Screening sulfur-doped crystals by substitution energy

Suppose we need a substitution energy of 2.02 eV, within 0.20 eV, and have 10 sulfur-doped crystals to choose from. Using MACE-MPA-0 in MACE 0.3.16, we calculate the substitution energy of one candidate after another. From earlier calculations we already know the change in volume per atom for each candidate:

| candidate | crystal structure | defect | change in volume (%) |
|---|---|---|---|
| Si2GeN4 | Imma | S-doped, cell of 28 atoms | 5.161 |
| Ge2SiN4 | I-42d | S-doped, cell of 28 atoms | 5.035 |
| Si3Bi2O9 | P6_3/m | S-doped, cell of 28 atoms | 3.888 |
| Zr4CN3 | Cmmm | S-doped, cell of 32 atoms | 2.597 |
| Mg2PCl | R3m | S-doped, cell of 28 atoms | -0.281 |
| In2AsP | C222 | S-doped, +1% biaxial strain in the (110) plane, cell of 32 atoms | -0.557 |
| Si3Sn3N8 | P-6 | S-doped, cell of 28 atoms | 5.457 |
| Al2GaN3 | C222 | S-doped, cell of 24 atoms | 5.852 |
| GaIn3As4 | Amm2 | S-doped, cell of 32 atoms | -0.625 |
| Ti2AlC | P6_3/mmc | S-doped, cell of 32 atoms | 2.497 |

We can use a trend from earlier results: in sulfur-doped crystals, a larger change in volume per atom usually comes with a higher substitution energy.

First comes S-doped Ti2AlC: 0.67 eV. The result is below the target, so we move to a larger change in volume per atom. The crystal S-doped Ge2SiN4, at 5.035 %, gives 2.06 eV. This is the crystal we were looking for.